Finding the biaxial strain in the (001) plane that gives Al2O3 (Pna2_1) its wanted minimum direct gap

Which biaxial strain in the (001) plane gives Al2O3 (Pna2_1) a minimum direct gap of 6.24 eV, within 0.03 eV, is the question here, and calculations with r2SCAN in VASP settle it. Only the settings -2, -1, 0, +1 and +2 % enter the calculations, so the answer must come from among them.

The search starts at 0 %, where the result is 6.00 eV. This is too low, and a single run does not show which way to go, so a second run follows at -2 %. It gives 6.23 eV. This is within the tolerance of the target value, so the search ends.